Finding the biaxial strain in the (111) plane that gives Cr3PtN (Pm-3m) a chosen density

The question is which biaxial strain in the (111) plane brings the density of Cr3PtN (Pm-3m) to 10.60 g/cm³, within 0.02 g/cm³. Calculations with PBE in VASP answer it. The set of possible settings is limited to 0, +1.2, +2.4 and +3.6 %.

The first run, at 0 %, gives 10.75 g/cm³. So far the result is too high. Since stretching a crystal usually lowers its density, the next setting is +1.2 %. It gave 10.59 g/cm³. This meets the target of 10.60 g/cm³ within the tolerance. The search stops after two runs.